# Searching crystals of space group R3m for a target minimum optical phonon frequency

Among 10 crystals of space group R3m, the one with a minimum optical phonon frequency of 42.9 cm⁻¹, within 3.0 cm⁻¹, is sought. The minimum optical phonon frequency is calculated for one candidate at a time, with PET-OMat-S in UPET. Earlier calculations give the following values of bulk modulus for the candidates.

| candidate | bulk modulus (GPa) |
|---|---|
| Nb3CN | 238.75 |
| Ga7As5P2 | 63.50 |
| Al2Ga3BiAs4 | 54.96 |
| Mg4Cu4Se3S5 | 58.75 |
| TiTaW5Mo | 249.16 |
| InAuTeSe | 37.05 |
| TiNb4CN4 | 273.09 |
| Ge3Sn2Pb2C | 44.85 |
| Be3Cd2TeS4 | 59.49 |
| Al2B3Sb5 | 66.12 |

Earlier results for crystals of space group R3m show that those with a higher bulk modulus mostly have a higher minimum optical phonon frequency. This is used to guide the choice. A first calculation is made for Al2Ga3BiAs4. It gives 29.1 cm⁻¹. The value is too low. The next candidate, Al2B3Sb5, has a higher bulk modulus (66.12 GPa). For it, 36.5 cm⁻¹ is obtained. Too low a value is found. Next comes Nb3CN, whose bulk modulus is higher, at 238.75 GPa. The result is 90.3 cm⁻¹. The search ends without a match. From the results so far and the search rule, the wanted crystal should have a bulk modulus between 66.12 GPa and 238.75 GPa. No untried candidate falls in this range. The closest result was obtained for Al2B3Sb5, at 36.5 cm⁻¹.